Which of 14 crystals that contain selenium has a maximum zone-centre phonon frequency without LO shift of 1006.8 cm⁻¹, within 20.0 cm⁻¹? I calculated the maximum zone-centre phonon frequency without LO shift with PET-MAD-S 1.6 in UPET, one candidate at a time.

Values of the mean nearest-neighbour distance from earlier calculations are available for all candidates. They are listed here.

```
candidate           mean nearest-neighbour distance (Å)
AlGaAg2Se4 (I-4)                                   2.47
Mg5TeSe4 (I-4m2)                                   2.61
Li2Bi2Se3S (Imm2)                                  2.81
ScRh6Se2C2 (Pm)                                    2.13
PdPt2Se3 (Cmc2_1)                                  2.47
Li2WGeSe6 (R3)                                     2.47
P3Se2S (P-3m1)                                     2.60
MoTeSe6 (Pmm2)                                     2.47
ZrZnCu2Se4 (I-42m)                                 2.44
Sn8Pb2Te5Se5 (Cm)                                  2.99
Au2GePbSe4 (I-4)                                   2.53
In2AuBiSe2 (I-4m2)                                 2.68
W2Se3O3 (Cmm2)                                     2.02
InCuSe2 (P-4m2)                                    2.47
```

For crystals that contain selenium, earlier results indicate that a larger mean nearest-neighbour distance mostly goes with a smaller value of maximum zone-centre phonon frequency without LO shift, and I chose the candidates with this in mind. The first candidate is Au2GePbSe4, and its maximum zone-centre phonon frequency without LO shift comes out as 234.3 cm⁻¹. The result lies below the target, so the next candidate was W2Se3O3, with a smaller mean nearest-neighbour distance of 2.02 Å. Its result is 1001.3 cm⁻¹. This crystal meets the target of 1006.8 cm⁻¹, and I ended the search here.